Among 13 crystals of space group Cmmm that contain oxygen, one with a transverse speed of sound of 3.325 km/s, within 0.070 km/s, is sought. Each candidate gets a separate MACE-MPA-0+D3(BJ) calculation in MACE.

Known mean atomic masses of the candidates:

| candidate | mean atomic mass (u) |
|---|---|
| SnTeO4 | 51.72 |
| Lu3NbO7 | 66.35 |
| SrCaHf2O6 | 58.07 |
| GeTeO4 | 44.04 |
| SnSiO4 | 35.13 |
| HfGeO4 | 52.52 |
| SiTeO4 | 36.61 |
| SiGeO4 | 27.45 |
| TaPO4 | 45.99 |
| Sc3TaO7 | 38.89 |
| Ba3ZrHf2O9 | 66.95 |
| Ba2SrSn3O9 | 57.49 |
| HfSiGe2O8 | 39.99 |

Earlier results for crystals of space group Cmmm that contain oxygen show that a higher mean atomic mass mostly goes with a lower transverse speed of sound. This guides the choice.

1. The first candidate is Sc3TaO7, with a transverse speed of sound of 4.107 km/s.
2. A higher mean atomic mass should lower the result, so SnTeO4 (51.72 u) follows and gives 3.011 km/s.
3. Linear estimate: a mean atomic mass of about 48.04 u. Nearest remaining candidate: TaPO4, at 45.99 u, giving 3.334 km/s.

This is the crystal the search was looking for.